A density of 4.082 g/cm³, within 0.100 g/cm³, is the target for a search among 12 crystals that contain calcium. The calculations use r2SCAN+rVV10 in VASP, one candidate after another. The mean atomic mass of each candidate is already known:

| candidate | structure | mean atomic mass (u) |
|---|---|---|
| CaSiH6 | Amm2 | 9 |
| CaIrN2 | R-3m | 65 |
| CaSiH6 | P4/mmm | 9 |
| Ca2PtS3 | P-6m2 | 62 |
| CaAgI3 | cubic perovskite | 106 |
| CaSiH6 | R-3 | 9 |
| CaO | CsCl type | 28 |
| CaZnI4 | P4/mmm | 102 |
| CaSiH6 | R-3m | 9 |
| CaCuI3 | cubic perovskite | 97 |
| CaSe | CsCl type | 60 |
| CaMgF4 | R-3m | 23 |

For crystals that contain calcium, earlier results link a higher mean atomic mass to a higher density in most cases. The choice of the next candidate follows this trend.

Starting with CaMgF4, the result is 3.367 g/cm³.

To raise the result, a crystal with a higher mean atomic mass is taken: CaO (28 u). Its result is 3.819 g/cm³.

Too low, so the search moves to a higher mean atomic mass. The choice is CaSe, with 60 u, which gives 4.151 g/cm³.

Its result meets the target of 4.082 g/cm³ within the tolerance, and the search among the crystals ends.